### Screening crystals that contain indium by effective hole mass

Target: an effective hole mass of 0.206 mₑ, within 0.020 mₑ, among 9 crystals that contain indium. Candidates were calculated one by one with r2SCAN in VASP. The band gap of each candidate is already known from earlier calculations:

```
candidate      structure  band gap (eV)
In4As3P            P-43m            0.3
In2Ag2TeSe3           C2            0.4
Lu2Sc2Ga2InN7       Imm2            1.4
Ga2In3P5              C2            1.5
Al2Ga2InSb5           Cm            0.8
AlIn4As3P2            Cm            0.8
AlIn3AsP3           P3m1            1.1
Y3AlInN5            Imm2            1.4
Al2GaInS6             R3            2.2
```

Going by earlier results for crystals that contain indium, candidates with a larger band gap should mostly have a larger effective hole mass, so the choice is made on that basis.

1. Starting with Lu2Sc2Ga2InN7, we obtain 0.449 mₑ.
2. That is too high, so next is a crystal with a smaller band gap: Al2Ga2InSb5, at 0.8 eV. It gives 0.120 mₑ.
3. A straight line through the last two results puts the target at a band gap of about 1.0 eV. Of those left, AlIn3AsP3 comes nearest (1.1 eV), and it gives 0.220 mₑ.

This is the crystal sought, so the search ends here.